## Which of the crystals of space group Cmc2_1 has the wanted band gap

The question was which of these 10 crystals of space group Cmc2_1 has a band gap of 3.64 eV, give or take 0.10 eV. I ran the candidates one by one with r2SCAN in VASP. The structures were relaxed with PBEsol before these calculations. For guidance I used the mean atomic mass, which is known for all of them:

| candidate | mean atomic mass (u) |
|---|---|
| NbSbO5 | 42 |
| PdAs | 91 |
| MgCd2Se2S | 73 |
| WP2 | 82 |
| B2SbN3 | 31 |
| Mg3Hf2O7 | 45 |
| Ca2YInSe5 | 75 |
| Sr2YInSe5 | 86 |
| Na2GeO3 | 28 |
| Ba2YInSe5 | 97 |

The choice follows a trend seen for crystals of space group Cmc2_1: where the mean atomic mass is higher, the band gap is mostly smaller. I started with PdAs, which gave 0.00 eV. That is too low, so I picked a crystal with a lower mean atomic mass: NbSbO5, at 42 u. It gave 3.04 eV. Drawing a straight line through the last two points gives a mean atomic mass of roughly 32 u. B2SbN3, at 31 u, is the nearest one left. It gave 0.00 eV. The rule of thumb failed for B2SbN3. Its result moved away from the target, so mean atomic mass doesn't decide everything. The search went on. Because the result was too low, the search turned to a lower mean atomic mass. Na2GeO3, with a mean atomic mass of 28 u, gave 3.71 eV. This one fits, so I stopped here.